Among 11 films with (001) faces, which one has a density of states near the Fermi level of 1.92 states/eV per atom to within 0.08 states/eV per atom? I find out by calculating candidates one by one with r2SCAN+SOC, in the unnamed plane-wave code. For each candidate, the table gives its mean nearest-neighbour distance from earlier calculations.

| candidate | crystal structure | film | mean nearest-neighbour distance (Å) |
|---|---|---|---|
| AlAu2(001) | – | 9 Å, Au at the surface | 2.71 |
| Y(001) | – | 10 Å, Y at the surface | 3.47 |
| Ta4NbC4(001) | I4/m | 4.4 Å | 2.15 |
| Nb(001) | bcc | 4.9 Å | 2.74 |
| ZrN(001) | rock salt | 9.1 Å | 2.21 |
| YSc(001) | – | 10 Å, Sc at the surface | 3.30 |
| Pt(001) | fcc | 3.9 Å | 2.71 |
| Cu3Sn(001) | Pmmn | 14.3 Å | 2.59 |
| AlAuHg(001) | – | 9 Å, Hg at the surface | 2.81 |
| Nb2W(001) | I4/mmm | 9.7 Å | 2.75 |
| HfC(001) | rock salt | 7.0 Å | 2.26 |

For films with (001) faces, earlier results show that a higher density of states near the Fermi level mostly comes with a larger mean nearest-neighbour distance. This guides my choice among the candidates. For HfC(001), the first candidate, the result is 0.14 states/eV per atom. To bring the value up I take YSc(001), whose mean nearest-neighbour distance of 3.30 Å is larger. It yields 2.57 states/eV per atom. The value exceeds the target. Next comes AlAuHg(001), with a smaller mean nearest-neighbour distance of 2.81 Å, and it gives 0.37 states/eV per atom. The search ends without a match. From the results so far and the rule that guided the search, the wanted crystal should have a mean nearest-neighbour distance between 2.81 Å and 3.30 Å, but none of the untried candidates falls in that range. The closest result was that of YSc(001), at 2.57 states/eV per atom.